A crystal with an effective electron mass of 0.92 mₑ (tolerance 0.02 mₑ) is sought among 10 crystals of space group P-3m1. Each candidate is calculated in turn, using r2SCAN in the unnamed plane-wave code.

Values of band gap for the candidates are known from earlier calculations and are given in the following table.

```
candidate	band gap (eV)
Ba2SrCaNb2O9	3.44
La2ScAl3O9	2.46
ScGaCu2O4	1.39
LaScAl2O6	4.00
ScInCu2O4	1.06
La2LuAl3O9	3.87
Y2O3	4.69
Cs2RbSn3I9	0.45
ScAlCu2O4	2.20
Sc5InN6	0.73
```

Among crystals of space group P-3m1, earlier results indicate that a larger band gap mostly goes with a larger effective electron mass. The choice of candidates was guided by this. The search begins with Sc5InN6, which gives 0.39 mₑ. To raise the value, ScAlCu2O4 is calculated (band gap 2.20 eV, larger): 0.63 mₑ. The target corresponds, by a straight line through the two latest results, to a band gap of about 3.98 eV. LaScAl2O6 is closest at 4.00 eV. It gives 2.33 mₑ. From a straight line through the latest two points, a band gap of about 2.51 eV is expected. La2ScAl3O9 (2.46 eV) is calculated next: 0.91 mₑ. The crystal sought is therefore this one. No further candidates were examined.